## TiSiC2 (P3m1): adjusting the biaxial strain in the (0001) plane to obtain a set minimum direct gap

The aim of this part was to find the biaxial strain in the (0001) plane at which the minimum direct gap of TiSiC2 (P3m1) reached 1.296 eV, within 0.007 eV. To answer this, calculations were run with WC in FLEUR MaX-R8.1. All crystals had first been relaxed with PBEsol, and these structures were then used for the calculations. Because runs were possible at -1.5, 0, +1.5 and +3 % only, the search was restricted to this set of settings.

A first run was made at 0 %. It gave 1.309 eV.

The value was above the target. Since one run could not show the direction, a second run was made at -1.5 %, which gave 1.274 eV. The search ended without a suitable setting. The target of 1.296 eV lay between the results for -1.5 % and 0 %, which are neighbouring settings, but neither result was within the tolerance. The closer one was 0 %, with 1.309 eV, and a straight line between the two results reached the target at about -0.6 %.